Target: band gap of 2.19 eV, tolerance 0.10 eV, among 11 crystals that contain selenium. Band gap is computed per candidate, using mBJ in VASP. The crystal structures used here had been relaxed with PBE. Known mean atomic mass for each candidate:

```
candidate    structure  mean atomic mass (u)
CdHgSeS           P3m1                106.01
Al2Ag2TeSe3         C2                 79.28
Mg5TeSe2S2       I-4m2                 47.12
Mg2Cd3SeS4         R3m                 59.31
Zn7Te2Se2S3       Imm2                 69.07
Mg2Zn3SeS4         R3m                 45.20
Mg2Zn2SeS3        Amm2                 44.32
Cd5HgSe3S3          Pm                 91.31
Pb2TeSe           R-3m                155.24
ZnSeO4            Pnma                 34.72
Cd5Te3Se2        I-4m2                110.28
```

The choice follows a trend seen before in crystals that contain selenium. A higher mean atomic mass there mostly means a smaller band gap. Run 1, Cd5Te3Se2: 1.56 eV. The result is below target, so Cd5HgSe3S3, with a lower mean atomic mass of 91.31 u, is next. It gives 1.65 eV. This lies below the target. A crystal with a lower mean atomic mass is tried next: Al2Ag2TeSe3, at 79.28 u. The result is 2.06 eV. Linear estimate: mean atomic mass near 75.47 u. Zn7Te2Se2S3, at 69.07 u, is nearest among those left and gives 2.22 eV. That matches the target of 2.19 eV, so this crystal is the answer. Search closed after four runs.